AlAgO2 (R-3m): the share of Al replaced by Sc required for a prescribed band gap

We sought the share of Al replaced by Sc at which the band gap of AlAgO2 (R-3m) reaches 1.916 eV, within 0.020 eV, using r2SCAN calculations in VASP. Runs can be carried out only at 0, 33.3, 66.7 and 100 %, with no intermediate settings.

Starting at 33.3 %, we obtain 1.984 eV.

Being too high, this value called for a second run to establish the direction, and at 0 % we find 1.865 eV.

No available setting reproduces 1.916 eV within the tolerance. The results for the neighbouring settings 0 % and 33.3 % enclose the target, and the one for 0 %, 1.865 eV, comes closest. Interpolating linearly between them places the target at about 14 %.